A search over the biaxial strain in the (0001) plane for a desired volume per atom in WTeSe (P6_3mc)

This section seeks the biaxial strain in the (0001) plane for which WTeSe (P6_3mc) attains a volume per atom of 21.13 Å³, allowing a deviation of 0.04 Å³. The volume per atom is calculated with PBE+D3(BJ) using the unnamed plane-wave code. Runs were possible at -2.25, -1.5, -0.75 and 0 % only, and the discussion below is confined to these settings.

A first run is made at 0 %, yielding 21.92 Å³. At -1.5 %, the calculation gives 21.40 Å³. This setting was selected because the preceding value was too high and because stretching a crystal usually gives it more volume. The straight line defined by the last two results crosses the target at roughly -2.28 %. The run at -2.25 %, the nearest setting, gives 21.14 Å³. The deviation from the target is within the tolerance. The search is accordingly complete after three runs.